We look for the strain along [001] under uniaxial stress that brings the mean nearest-neighbour distance of GaSb (zinc blende) to 2.6699 Å, to within 0.0005 Å, with PBE+D3 calculations run in VASP 6.6.1. No setting other than -1.6, -0.8, 0, +0.8 and +1.6 % can be run.

Starting point: 0 %, giving 2.6722 Å.

The value so far is too high. Since stretching a crystal usually moves its atoms apart, the next setting is -1.6 %, which gives 2.6675 Å.

From a straight line through the last two points, the target lies at about -0.78 %. At -0.8 %, the nearest available setting, the run gives 2.6699 Å.

The result is close enough to 2.6699 Å, and the search ends here.